The target was a Young's modulus of 220.81 GPa, with a tolerance of 10.00 GPa, and the candidates were 14 crystals that contain scandium. Each run used PET-MAD-S 1.6 in UPET and covered a single candidate.

The table below lists the mean nearest-neighbour distance of each candidate, taken from earlier calculations.

```
candidate              mean nearest-neighbour distance (Å)
LaScInN3 (I4mm)                                      2.219
Sc2GaN3 (Immm)                                       2.165
Sc2AlInN4 (Imma)                                     2.170
YSc2InN4 (P4mm)                                      2.231
CsRbNaScF6 (P4_2/mmc)                                2.261
YSc2GaN4 (R3m)                                       2.241
Sc6AlInN8 (Cm)                                       2.196
Ba2SrSc2S6 (I4mm)                                    2.621
Sc2AlRu3 (P-3m1)                                     2.654
Sc2InN3 (Immm)                                       2.243
ScAl2InN4 (P2/m)                                     2.108
Sc2O3 (R-3c)                                         2.064
Y2Sc2Al3N7 (R-3m)                                    2.189
Sc2Ga2InN5 (R-3m)                                    2.186
```

Among crystals that contain scandium, earlier results showed that the Young's modulus was mostly lower where the mean nearest-neighbour distance was larger. The search followed this trend.

A first run was made for Sc2AlRu3, giving 169.26 GPa. The last value fell short of the target, so Ba2SrSc2S6, with its smaller mean nearest-neighbour distance of 2.621 Å, was calculated next, giving 60.98 GPa. The rule of thumb failed for Ba2SrSc2S6, whose result moved away from the target. Since mean nearest-neighbour distance evidently did not settle the matter alone, we carried on. Since the value was below the target, the search moved to a smaller mean nearest-neighbour distance with CsRbNaScF6, at 2.261 Å, which gave 59.05 GPa. For CsRbNaScF6, the result went the wrong way despite the rule of thumb. Clearly mean nearest-neighbour distance was not all that mattered, and the search continued. Since the value was below the target, the search moved to a smaller mean nearest-neighbour distance with Sc2O3, at 2.064 Å, which gave 224.38 GPa. This crystal met the target within the tolerance, and the search ended after four runs.